For MgZnSi2O6 (R3), which biaxial strain in the (10-10) plane gives a minimum direct gap of 4.626 eV within 0.010 eV? Calculations with PBEsol in GPAW 26.7.0 decide. Restriction: the setting is limited to 0, +0.5, +1 and +1.5 %.

Run 1 (0 %): 4.711 eV.

Since the first run already sat at an end of the range and came out too high, every remaining candidate lies on one side of it. Next: +0.5 %. Result: 4.625 eV. The result lies within the tolerance around the target 4.626 eV. The search stops after two runs.